# The mean nearest-neighbour distance of La2H2C (I-4m2) as a function of pressure

The search concerns La2H2C (I-4m2) and asks which pressure brings its mean nearest-neighbour distance to 2.289 Å, within 0.006 Å. The answer is obtained from PBEsol calculations in Quantum ESPRESSO. Calculations are available only at 0, 2, 4, 6 and 8 GPa.

Initially, a run is made at 0 GPa. It returns 2.390 Å. Because pressure usually brings the atoms closer together, a value that is too high points to 4 GPa as the next setting. This run gives 2.317 Å. A straight line through the two most recent results suggests the target near 5.5 GPa. The closest available setting is at 6 GPa, and there the value is 2.288 Å. With 2.288 Å at 6 GPa, the target is met. In total, three runs were needed.